**Target volume per atom: a search through crystals that contain cadmium**

This search covers 12 crystals that contain cadmium. It looks for a volume per atom of 21.8 Å³, within 0.5 Å³. Each run is a PBEsol calculation in GPAW 26.7.0 for a single candidate.

The candidates and their known mean atomic masses are as follows.

```
candidate     structure  mean atomic mass (u)
Na2Cd2TeC          Pmm2                    68
ZnCd4Se3S2           Cm                    82
ZnCd2Te3           Imm2                   112
Cd6AsP3            R-3m                    84
Zn6Cd2TeSeS6         Pm                    64
CdSiN2             P3m1                    42
CdCu2SnTeSe3       Ama2                    90
MgCdS2           P4/mmm                    50
MgCdS2            I-42d                    50
Cd5PbSe6          P-3m1                   104
CdHgPBr            Pmm2                   106
Rb2CdICl3          Immm                    74
```

Guide for the search: earlier results for crystals that contain cadmium. In these, the volume per atom is mostly larger where the mean atomic mass is higher. Run 1: Cd5PbSe6. Result: 23.1 Å³. Too high. The next pick is CdCu2SnTeSe3, whose mean atomic mass is lower, at 90 u. It gives 25.3 Å³. With CdCu2SnTeSe3, the value moved the wrong way. So the mean atomic mass alone does not decide the outcome. Since the value is too high, Rb2CdICl3 follows. Its mean atomic mass of 74 u is lower. The calculation gives 35.3 Å³. The step to Rb2CdICl3 went the wrong way. The mean atomic mass is therefore not the only factor. Since the value is too high, CdSiN2 follows. Its mean atomic mass of 42 u is lower. The calculation gives 12.0 Å³. The last result is too low. A crystal with a higher mean atomic mass is next. This is Zn6Cd2TeSeS6, with a mean atomic mass of 64 u. It gives 21.9 Å³. The condition is fulfilled by this crystal. No further candidates are examined.